The question is which biaxial strain in the (0001) plane gives MgHf2ZnO6 (R3) a band gap of 6.34 eV, to within 0.02 eV. I answered it with HSE06@PBE calculations in GPAW 26.7.0. All structures had been relaxed with r2SCAN before these runs. Runs are only available at -2.4, -1.6, -0.8 and 0 %.

I started at -2.4 % and got 6.66 eV. The value from the first run, at the edge of the available settings, is too high. That leaves one direction only, and -0.8 % gives 6.47 eV. Drawing a straight line through the last two results gives about +0.29 %. At 0 %, the closest setting, the result is 6.35 eV. That is within the tolerance, so the search stops here.